## A crystal with a target volume per atom among crystals of space group Pnma

Which of 10 crystals of space group Pnma has a volume per atom of 9.84 Å³, within 1.00 Å³? I calculated the volume per atom for one candidate at a time, using PET-OMAD-S in UPET.

The candidates and their known mean atomic masses are as follows.

```
candidate  mean atomic mass (u)
AgAsS                     71.62
Cs2S                      99.29
TiRuSi                    59.01
LuScS3                    63.22
TiB                       29.34
VAs                       62.93
GeSe                      75.80
LiMgP                     20.74
NaCaI3                    88.75
GaCd                      91.07
```

In earlier results for crystals of space group Pnma, the volume per atom was mostly larger where the mean atomic mass was higher. I took this as the guide for the search.

LuScS3 comes first. The calculation gives 20.57 Å³.

Since the value is too high, the next choice is TiB, whose mean atomic mass is lower at 29.34 u. The result is 10.40 Å³.

This is the crystal I was looking for, so the search ends here.